### Which thickness of a film with (11-20) faces brings the surface energy of NiAg (WC type) to a set value

The question is which thickness of a film with (11-20) faces gives NiAg (WC type) a surface energy of 0.95 J/m², to within 0.01 J/m², and it is answered by PBE calculations in Quantum ESPRESSO. Calculations are available only at 5.5, 6.8, 8.2 and 9.6 Å, so the answer has to be chosen from among these settings.

The search opens with a run at 8.2 Å, which gives 0.98 J/m². That lies above the target. To learn which way to move, we add a run at 5.5 Å, which gives 1.10 J/m². This moved away from the target, so we turn round and try 9.6 Å, on the other side, obtaining 0.95 J/m². Since this lies within the tolerance of the target value, we stop here, having made three runs in total.